I wanted to find the biaxial strain in the (001) plane at which CoPt3Ge4 (Pm) has a volume per atom of 16.141 Å³ (tolerance 0.020 Å³), so I ran VASP 6.6.1 with PBE at several settings. Runs are possible only at 0, +0.75, +1.5 and +2.25 %.

The first calculation was at 0 %. It came out at 15.901 Å³.

The last result was too low, and since stretching a crystal usually gives it more volume, +0.75 % was the sensible next setting. That run gave 16.014 Å³.

From a linear estimate based on the last two results, the target should lie near +1.59 %. I ran the closest available setting, +1.5 %, and got 16.128 Å³.

That falls within the tolerance, so I did not need further runs. It took three runs in all.